The aim is to find the share of Ga replaced by Al at which GaSb (zinc blende) has a mean nearest-neighbour distance of 2.635 Å (tolerance 0.001 Å). Calculations were run with LDA in CP2K. The available settings are limited to 0, 25, 50, 75 and 100 %.

Starting at 100 %, the value obtained is 2.642 Å. The first run used a setting at one end of the available range, and its value was too high. Only settings on one side therefore remain, and the next is 50 %, which gives 2.631 Å. From a linear estimate the target should lie at roughly 68 %. The run is made at 75 %, the closest available setting, and returns 2.635 Å. The result falls within the tolerance, which completes the search.

The table below lists every run described above, in the order in which they were carried out.

```
share replaced (%)	mean nearest-neighbour distance (Å)
100	2.642
50	2.631
75	2.635
```